At which strain along [0001] under uniaxial stress does the volume per atom of Cu2Au (CdI2 type) reach 13.116 Å³, within 0.006 Å³? To answer this I ran calculations with LDA in VASP 6.6.1. As it stands, we can compute results at -3, -2, -1 and 0 % and at no other settings.

The calculation at -1 %, the first of the series, gave 13.198 Å³. It is known that stretching a crystal usually gives it more volume. As the value was too high, the next run used -2 %, and the result was 13.154 Å³. Drawing a straight line through the last two results, one arrives at about -2.9 %. The closest setting available is -3 %, and it gave 13.119 Å³. With this result the target is met within the tolerance, after three runs.

All runs referred to so far appear in the table below, in the sequence in which they were performed.

```
strain (%)	volume per atom (Å³)
-1	13.198
-2	13.154
-3	13.119
```